## Screening of films with (100) faces by minimum direct gap

Using r2SCAN in VASP, the minimum direct gap of 14 films with (100) faces is calculated one candidate at a time until one lies within 0.05 eV of 1.30 eV. Values of the mean nearest-neighbour distance for all candidates were available from earlier calculations and are collected below.

| candidate | crystal structure | film | mean nearest-neighbour distance (Å) |
|---|---|---|---|
| In5Sb3P2(100) | Imm2 | 4.4 Å | 2.5919 |
| CdBiS2Br(100) | C2/m | 6.6 Å | 2.5782 |
| ScIn2N3(100) | Cmc2_1 | 5.3 Å | 2.0768 |
| HfSnO4(100) | Cmmm | 13.4 Å | 2.0205 |
| Cd5TeSe2S2(100) | I-4m2 | 8.6 Å | 2.5769 |
| BaCdAsF(100) | P4/nmm | 4.4 Å | 2.5869 |
| AlInAsP(100) | Pmn2_1 | 10.2 Å | 2.4141 |
| CdHg4S5(100) | Imm2 | 6.2 Å | 2.5025 |
| SrCaTi2O6(100) | I-42m | 10.8 Å | 1.9845 |
| Cd5Se2S3(100) | I-4m2 | 6.3 Å | 2.5311 |
| BPS4(100) | I-4 | 7.9 Å | 1.9333 |
| PbO2(100) | rutile | 7.5 Å | 2.1374 |
| Zn3TeSeS(100) | Imm2 | 8.1 Å | 2.3862 |
| HfGeO4(100) | Cmmm | 12.9 Å | 1.9008 |

Earlier results for films with (100) faces show that those with a larger mean nearest-neighbour distance mostly have a smaller minimum direct gap. This trend guides the choice of candidates.

A first calculation for HfGeO4(100) gives 1.75 eV. Above the target, the search moves to a larger mean nearest-neighbour distance and takes PbO2(100) (2.1374 Å). This gives 0.95 eV. From a straight line through the two latest results, the target corresponds to a mean nearest-neighbour distance of roughly 2.0339 Å. Among the remaining crystals, HfSnO4(100) (2.0205 Å) is closest. Its result is 2.15 eV. Joining the last two results by a straight line gives about 2.1033 Å as the mean nearest-neighbour distance for the target. ScIn2N3(100), with 2.0768 Å, is nearest among those left and gives 1.32 eV. The target of 1.30 eV is met by ScIn2N3(100), with 1.32 eV. The search took four runs.